Candidates from a set of 8 crystals that contain cadmium are calculated one at a time with PBE in VASP 6.6.1, until one shows a formation energy of −2.3673 eV/atom within 0.0300 eV/atom.

The table below lists the mean atomic mass of each candidate, which is known beforehand.

<table>
<tr><th>candidate</th><th>structure</th><th>mean atomic mass (u)</th></tr>
<tr><td>In4CdAs4S</td><td>R3m</td><td>90</td></tr>
<tr><td>Mg2CdHgSe4</td><td>Pmm2</td><td>85</td></tr>
<tr><td>CdSnSb2</td><td>R3m</td><td>119</td></tr>
<tr><td>Mg3Zn4CdSe8</td><td>P3m1</td><td>67</td></tr>
<tr><td>LaYCdO4</td><td>I4mm</td><td>58</td></tr>
<tr><td>Tb6Cd4Ni12Pd</td><td>Im-3m</td><td>96</td></tr>
<tr><td>K2CdPbSbP</td><td>Pc</td><td>92</td></tr>
<tr><td>ZnCd3O4</td><td>P-43m</td><td>58</td></tr>
</table>

In earlier results for crystals that contain cadmium, the formation energy is mostly higher where the mean atomic mass is higher. This guides which candidate we examine next.

The first candidate, In4CdAs4S, gives −0.3065 eV/atom.

To bring the value down, we select LaYCdO4, whose mean atomic mass of 58 u is lower, and obtain −2.3798 eV/atom.

This crystal therefore matches the target of −2.3673 eV/atom, and the search stops after two runs.